### Searching among crystals of space group P3m1 for a chosen lattice thermal conductivity at 300 K

The question here is which of 11 crystals of space group P3m1 has a lattice thermal conductivity at 300 K of 103 W/(m K), to within 4 W/(m K). I calculated the lattice thermal conductivity at 300 K of the candidates one after another with PET-OMAD-S+D3(BJ), using UPET.

The following table lists the mean atomic mass, already known for every candidate.

```
candidate	mean atomic mass (u)
MgZnHgS3	64
Al2GaP3	36
Al2GaN3	28
AlGaIn4As6	84
AlGaIn4P6	62
AlGaIn4N6	53
MgCdS2	50
GaAlP2	40
ScAl2N3	23
Zn3SeS2	57
Al2InN3	35
```

I chose candidates using a trend seen in earlier results for crystals of space group P3m1: those with a higher mean atomic mass mostly have a lower lattice thermal conductivity at 300 K.

My first calculation was for GaAlP2, giving 46 W/(m K). The value falls short of the target. I therefore chose a candidate with a lower mean atomic mass, namely ScAl2N3 (23 u), and obtained 105 W/(m K). The crystal thus meets the criterion, and the search was complete after two runs.